SrTiO3 (cubic perovskite): setting the density by adjusting the pressure

To find the pressure at which SrTiO3 (cubic perovskite) has a density of 5.28 g/cm³ (within 0.02 g/cm³), I did a series of PBE runs with CP2K 2026.2. We can run at 0, 4, 8, 12 and 16 GPa, but not at anything in between or beyond those.

To begin with I did a run at 0 GPa and got 4.97 g/cm³. So far the value had come out too low. As pressure raises the density, the sensible next step was 4 GPa, and that run gave 5.08 g/cm³.

A straight line through the last two runs reaches the target at about 11.3 GPa. The nearest available setting is 12 GPa, which gave 5.28 g/cm³. That falls within the tolerance, so no further runs were needed.

In case it's useful, here is the full set of runs, in the order they were done.

\begin{tabular}{lr}
\hline
pressure (GPa) & density (g/cm³) \\
\hline
0 & 4.97 \\
4 & 5.08 \\
12 & 5.28 \\
\hline
\end{tabular}